At which biaxial strain in the (0001) plane does the density of CoIr (NiAs type) come to 15.31 g/cm³, within 0.04 g/cm³? To answer this, PET-OMat-S calculations are run in UPET at several settings. The set of settings for which runs can be carried out is fixed to 0, +1.2, +2.4 and +3.6 %.

The search starts at 0 %, where the result is 16.12 g/cm³. So far the value is too high. It is known that stretching a crystal usually lowers its density, and this points to +2.4 % as the next setting. The run there returns 15.58 g/cm³. A straight line through the last two runs reaches the target at about +3.6 %. The nearest available setting is +3.6 %, which gives 15.32 g/cm³. This value matches 15.31 g/cm³ within the tolerance, which ends the search.